## Finding the biaxial strain in the (001) plane at which MgZnSi2N4 (Pc) has the volume per atom we want

The goal is a volume per atom of 10.823 Å³ for MgZnSi2N4 (Pc), within 0.020 Å³. We look for the biaxial strain in the (001) plane that gives it. The runs use PBE in VASP. Nothing between the listed points is computed. The available settings are -1, 0, +1 and +2 %.

Start with −1 %. The value comes out at 10.566 Å³. Right now we are too low. From physics, stretching a crystal usually gives it more volume. So the next run should use +1 %. That run gives 10.835 Å³.

That is close enough to the target. The search took two runs. Between the runs, interpolation gives about +0.91 % for a value of exactly 10.823 Å³.